Using PET-OMat-S in UPET 0.3.1, the share of S replaced by Te was adjusted from run to run to bring the lattice parameter b of Cd6SeS5 (Cm) to 4.24 Å, within 0.02 Å. The available settings are limited to 0, 20, 60, 80 and 100 %.

Run 1 is at 60 % and gives 4.47 Å. This is too high, and a single run does not show which direction to take, so a second run is made at 100 %. It gives 4.63 Å.

Drawing a straight line through the last two results puts the target near 3 %. At 0 %, the nearest setting available, the value is 4.24 Å. As this is close enough to the target of 4.24 Å, no further runs were needed.